We want the biaxial strain in the (100) plane at which MgZn2O3 (I-4m2) has a mean nearest-neighbour distance of 1.9518 Å, give or take 0.0010 Å. I used LDA in CP2K 2026.2 to find it. At the moment the only settings I can compute are -1, 0, +1 and +2 %.

The first run, at 0 %, gives 1.9592 Å.

The current value is too high. The relevant fact here is that stretching a crystal usually moves its atoms apart. Following it, the next setting is −1 %. That run gives 1.9514 Å.

That is within the tolerance, so the search stops here.

An interpolation between the runs places exactly 1.9518 Å near −0.95 %.